**Which value of the biaxial strain in the (0001) plane gives ZrNb3C4 (R-3m) the wanted density**

Using PBEsol in VASP, we searched for the biaxial strain in the (0001) plane at which ZrNb3C4 (R-3m) has a density of 7.611 g/cm³, within 0.010 g/cm³. Only -1, 0, +1 and +2 % are available as settings for the runs.

At -1 %, the result is 7.717 g/cm³.

The current result is too high. Because stretching a crystal usually lowers its density, the search moved to 0 %, which gave 7.617 g/cm³. This lies within the tolerance, which ends the search after two runs.